**Finding the pressure that gives NbVS4 (Cmmm) a chosen density**

We want to find the pressure at which NbVS4 (Cmmm) has a density of 4.20 g/cm³, give or take 0.01 g/cm³. To do so, we run calculations with PBEsol in Quantum ESPRESSO 7.5. The calculations can only be carried out at a fixed set of settings, namely 0, 2, 4 and 8 GPa.

We begin at 0 GPa, which gives 4.13 g/cm³. It is known that pressure raises the density. Because the result obtained so far is too low, the next run uses 2 GPa, and it yields 4.20 g/cm³. This is close enough to the target of 4.20 g/cm³, so the search stops after two runs.